Finding the pressure that gives Na (bcc) a chosen mean nearest-neighbour distance

At what pressure does the mean nearest-neighbour distance of Na (bcc) come to 3.183 Å, within 0.010 Å? To answer this, we carried out PBEsol calculations with Quantum ESPRESSO. Runs could be performed only at 2, 4, 6 and 8 GPa.

We started at 4 GPa, which gives 3.277 Å. Our value is too high. We know that pressure usually brings the atoms closer together, so the next setting to try is 8 GPa, and it yields 3.116 Å. A straight line through the last two runs reaches the target at about 6.3 GPa. The nearest available setting is 6 GPa, which gives 3.187 Å. With this, the target of 3.183 Å is met within the tolerance, and the search is finished after three runs.